# Longitudinal speed of sound of Si (diamond) tuned by share of Si replaced by Ge

Aim of this series: the share of Si replaced by Ge giving Si (diamond) a longitudinal speed of sound of 4.9 km/s within 0.1 km/s, found from runs with PET-OMAD-S in UPET 0.3.1. The runs were limited to 0, 25, 50, 87.5 and 100 %. No other settings were possible.

First run at 100 %: 4.7 km/s.
The first run had used a setting at one end of the range, and its result was too low. Only settings on one side were left, so 87.5 % came next. It gave 4.9 km/s.
This result was close enough to the target of 4.9 km/s, within the tolerance, and the search was finished.